Which of 10 crystals of space group Pmn2_1 has a formation energy of -0.6931 eV/atom, within 0.0200 eV/atom? We answer this by calculating the formation energy of one candidate after another with PBE+D3(BJ) in GPAW. The volume per atom of each candidate is known from earlier calculations and is listed below.

\begin{tabular}{lr}
\hline
candidate & volume per atom (Å³) \\
\hline
WMoTe4 & 24.3 \\
BiSbS2Br2 & 26.4 \\
TaBiTe4 & 30.5 \\
WSe2 & 20.4 \\
Al2AsP & 21.5 \\
NbBiTe4 & 30.0 \\
WMoSe3S & 19.2 \\
BiSbTe4 & 31.4 \\
WMoTe3S & 22.5 \\
VInSe4 & 22.0 \\
\hline
\end{tabular}

Earlier results for crystals of space group Pmn2_1 link a larger volume per atom to a higher formation energy in most cases, and the candidates are chosen accordingly. Al2AsP is calculated first and gives a formation energy of -0.4956 eV/atom. To lower the result, we select WMoSe3S, with a smaller volume per atom of 19.2 Å³. Its value is -0.7036 eV/atom. With a result matching -0.6931 eV/atom, this crystal is the one sought, identified after two runs.